The question: at which share of Si replaced by Ge does the Young's modulus of Si2N2O (Cmc2_1) reach 210 GPa, within 5 GPa? We answer it with PBEsol calculations in the unnamed plane-wave code. Runs are possible only at 0, 25, 50, 75 and 100 %.

First run: 100 %. Result: 143 GPa. As the first run was made at an end of the range and fell short, there is just one direction left to explore. Trying 50 % gives 177 GPa.

The last two runs define a straight line. It meets the target at roughly 1 %. At 0 %, the nearest setting, we get 223 GPa. The linear estimate from the last two runs is about 14 %. We take 25 %, the closest available setting. The result is 200 GPa. We stop here with no setting found. The results for 0 % and 25 % lie on either side of 210 GPa, and no setting lies between them. Both miss the tolerance. The closest result is 200 GPa, from 25 %. The target would be reached at about 14 % on a straight line.

The table sums up the runs. The rows follow the order of calculation.

```
share replaced (%)	Young's modulus (GPa)
100	143
50	177
0	223
25	200
```